**Films with (001) faces: picking a crystal with the desired ionisation energy**

The target is an ionisation energy of 8.3 eV, with a tolerance of 0.2 eV, among 13 films with (001) faces. Each candidate is calculated separately with r2SCAN in VASP. The band gap of each candidate is already known from earlier calculations:

| candidate | crystal structure | film | band gap (eV) |
|---|---|---|---|
| SrS(001) | rock salt | 17.9 Å | 2.898 |
| NaI(001) | rock salt | 12.8 Å | 4.561 |
| MgSiO3(001) | C2/c | 9.8 Å | 3.788 |
| SiN2(001) | Pa-3 | 11.1 Å | 3.861 |
| ScNbO4(001) | P2/c | 5.1 Å | 3.248 |
| SnO2(001) | Fd-3m | 11.2 Å | 1.596 |
| PbS(001) | rock salt | 8.9 Å | 1.280 |
| MgTe(001) | rock salt | 14.9 Å | 0.982 |
| NaBF4(001) | Cmcm | 10.3 Å | 8.890 |
| NaCl(001) | rock salt | 11.2 Å | 5.949 |
| MgF2(001) | rutile | 6.0 Å | 7.179 |
| CaI2(001) | Pnnm | 6.8 Å | 3.930 |
| BaO2(001) | I4/mmm | 6.8 Å | 3.000 |

In earlier results for films with (001) faces, the band gap and the ionisation energy mostly rise together. A larger band gap therefore points to a higher ionisation energy, and that guides the choice.

The search begins with BaO2(001), which gives 4.6 eV. The last result lies below the target. Going to a larger band gap, the choice is NaBF4(001) with 8.890 eV, giving 9.8 eV. The straight line through the two most recent results crosses the target at a band gap of about 7.191 eV. MgF2(001), at 7.179 eV, is the closest candidate left and gives 8.7 eV. A straight line through the last two results puts the target at a band gap of about 6.557 eV. Of the remaining candidates, NaCl(001) comes closest with 5.949 eV, and it gives 7.0 eV. No hit this time. The computed values point to a band gap between 5.949 eV and 7.179 eV for the crystal we are after, and no remaining candidate sits in that range. MgF2(001) came closest with 8.7 eV.